We're looking among 11 films with (110) faces for one with an electron affinity of 1.7 eV, to within 0.1 eV. We work through them one by one, using PBE+rVV10L in VASP. The geometries come from an earlier relaxation with PBE. From earlier calculations we already know the band gap for every candidate. The table lists them.

| candidate | crystal structure | film | band gap (eV) |
|---|---|---|---|
| CsI(110) | CsCl type | 13.2 Å | 3.255 |
| BAs(110) | zinc blende | 20.4 Å | 0.279 |
| NaLiCl2(110) | – | 8 Å, Li at the surface | 4.456 |
| KNaCl2(110) | – | 8 Å, K at the surface | 4.268 |
| TiSnS4(110) | Imma | 5.1 Å | 0.873 |
| NaCl(110) | – | 8 Å, Na at the surface | 4.222 |
| SiGe(110) | zinc blende | 15.8 Å, H-capped | 0.875 |
| GaSb(110) | zinc blende | 4.4 Å | 0.892 |
| NaAgCl2(110) | – | 8 Å, Ag at the surface | 2.201 |
| K2IBr(110) | P4/mmm | 8.9 Å | 3.156 |
| Ge2N2O(110) | Imm2 | 11.8 Å | 1.655 |

Earlier results for films with (110) faces show that those with a larger band gap mostly have a smaller electron affinity. We can use that to guide the choice.

First up is GaSb(110): 3.9 eV. Too high. Next is CsI(110), whose band gap is larger at 3.255 eV, and it gives 1.7 eV. So this is the crystal we were looking for.